Which of 9 crystals that contain caesium has a transverse speed of sound of 2.29 km/s, within 0.05 km/s? The transverse speed of sound is calculated for one candidate at a time with PBE in Quantum ESPRESSO 7.5.

Each candidate's mean atomic mass is already available, as listed here.

```
candidate          mean atomic mass (u)
CsNa3F4 (Pm-3m)                   34.73
CsTlBr2 (P-3m1)                  124.27
CsTlI2 (P-3m1)                   147.77
Cs2GeF6 (Fm-3m)                   50.27
CsK3Br4 (Im-3m)                   71.23
Cs2NaInF6 (Fm-3m)                 51.76
CsLi3F4 (Pm-3m)                   28.72
CsK3F4 (Pm-3m)                    40.77
CsRbH2 (P4/mmm)                   55.10
```

For crystals that contain caesium, previous calculations show a trend: as the mean atomic mass rises, the transverse speed of sound mostly falls. A higher mean atomic mass therefore suggests a lower transverse speed of sound.

The first candidate is CsK3F4, with a transverse speed of sound of 2.13 km/s. Too low. The next candidate should have a lower mean atomic mass, so we take CsLi3F4 (28.72 u). Its result is 2.39 km/s. The last two results, joined by a straight line, reach the target at a mean atomic mass of about 33.35 u. Next comes CsNa3F4, the closest left at 34.73 u, which gives 2.28 km/s. This result lies within the tolerance, which identifies the crystal being searched for.